Using PBEsol in Quantum ESPRESSO, we search for the biaxial strain in the (001) plane that gives YAlGa2N4 (Pm) a mean nearest-neighbour distance of 1.9543 Å, within 0.0010 Å. At settings other than -1.6, -0.8, 0, +0.8 and +1.6 %, no runs could be done.

The first run, at 0 %, gives 1.9427 Å. Up to this point the value was too low. It is known that stretching a crystal usually moves its atoms apart, so the search moved to +0.8 % and obtained 1.9483 Å.

The last two runs give a linear estimate of about +1.66 %. The nearest setting to this is +1.6 %, where the result is 1.9542 Å. This meets the target within the tolerance, which ended the search.